We set out to find which biaxial strain in the (0001) plane gives CrMoN2 (P6_3/mmc) a volume per atom of 9.590 Å³, within 0.020 Å³, by calculating with optB88-vdW in VASP. The choice is limited, as the calculations can be carried out only at 0, +1.2, +2.4 and +3.6 %.

At 0 %, the starting point, the result is 9.111 Å³. At this point the value is too low. It is well established that stretching a crystal usually gives it more volume, so +1.2 % is the sensible next step. It gives 9.268 Å³.

A linear estimate from the last two runs points to roughly +3.7 %, so the next run is at +3.6 %, the nearest available, giving 9.594 Å³. That is within the tolerance, so the search stops here.